# Crystals of two elements: selection by maximum zone-centre phonon frequency without LO shift

Among 12 crystals of two elements, a crystal with a maximum zone-centre phonon frequency without LO shift of 568.1 cm⁻¹, to within 20.0 cm⁻¹, was sought. Candidates were calculated one after another with AM05, using VASP.

Values of the bulk modulus for each candidate were available from earlier calculations and are listed in the following table.

| candidate | structure | bulk modulus (GPa) |
|---|---|---|
| GeSn | zinc blende | 50.7 |
| ZrN | rock salt | 269.6 |
| CdS | wurtzite | 58.8 |
| TiC | rock salt | 270.4 |
| BAs | zinc blende | 140.0 |
| AlNi | CsCl type | 172.9 |
| BSb | zinc blende | 105.2 |
| YAs | rock salt | 81.2 |
| In2Ir | P4/mmm | 111.9 |
| NaBr | rock salt | 19.0 |
| TaC | rock salt | 349.6 |
| HgTe | zinc blende | 38.9 |

For crystals of two elements, previous results indicated that the bulk modulus and the maximum zone-centre phonon frequency without LO shift mostly rose together, those with a higher bulk modulus having a higher maximum zone-centre phonon frequency without LO shift. This informed the selection.

Starting with HgTe, the calculation gave 105.2 cm⁻¹.

To raise the result, a candidate with a higher bulk modulus was selected, namely TiC (270.4 GPa). It gave 546.6 cm⁻¹.

The value lay below the target, so the search moved to a higher bulk modulus. For TaC, with 349.6 GPa, the calculation gave 565.5 cm⁻¹.

This crystal satisfied the requirement of 568.1 cm⁻¹, and the search closed after three runs.